### Search among crystals that contain gallium for a specified Young's modulus

The aim of this search is to identify, among 11 crystals that contain gallium, one whose Young's modulus equals 121.41 GPa to within 6.00 GPa. Each candidate was calculated individually with UPET at the PET-OMAD-S level. The following table lists, for each candidate, the formation energy established in earlier calculations.

\begin{tabular}{lr}
\hline
candidate & formation energy (eV/atom) \\
\hline
Sc2Ta2GaAs (F222) & -0.57 \\
YAl6GaN8 (Pm) & -1.30 \\
ScGaInN3 (P-3m1) & -0.67 \\
Ga3BiN2 (I-4m2) & -0.16 \\
Y6GaPbC2 (P4/mmm) & -0.60 \\
AlGa4Sb5 (I-4m2) & -0.12 \\
TiAlGa (I4\_1md) & -0.48 \\
GaAlSb2 (R-3m) & 0.03 \\
GaInAsP3 (P3m1) & -0.04 \\
Al3GaSb3As (R3m) & -0.17 \\
Al2GaSb3 (P3m1) & -0.12 \\
\hline
\end{tabular}

Previous results for crystals that contain gallium show a general tendency for the Young's modulus to be lower when the formation energy is higher, and candidates were chosen with this in mind.

The calculation for Al2GaSb3, the first candidate, gives 69.86 GPa.

Being below the target, this result points to a lower formation energy. TiAlGa, with -0.48 eV/atom, was therefore calculated next and gives 163.47 GPa.

A linear estimate from the two most recent results places the target near a formation energy of -0.32 eV/atom. The nearest remaining candidate is Al3GaSb3As, with -0.17 eV/atom, which yields 76.05 GPa.

Although the rule guiding the search, combined with the results of three runs, indicates that the desired crystal should have a formation energy of between -0.48 eV/atom and -0.17 eV/atom, none of the candidates still to be tried lies in that range, and the search therefore ends here. The value closest to the target of 121.41 GPa was 163.47 GPa, for TiAlGa.